## Which pressure gives the wanted minimum direct gap for H4C8N (P-1)

Target: a minimum direct gap of 1.95 eV for H4C8N (P-1), within 0.01 eV. The setting to vary is the pressure. All runs use TASK in VASP 6.6.1. The crystal structures were relaxed beforehand with HSE06+D3. The search is limited to 0, 0.5, 1, 1.5 and 2 GPa. Runs cannot be made at any other setting.

The search starts at 2 GPa. The result is 1.73 eV. The first run used the setting at one end of the range. Its value was too low. Only settings on one side remain. The next run uses 1 GPa. It gives 1.82 eV. The last two runs define a straight line. It meets the target near -0.44 GPa. The run is made at 0 GPa, the nearest setting, and gives 1.95 eV. That is close enough to 1.95 eV. No further runs are needed.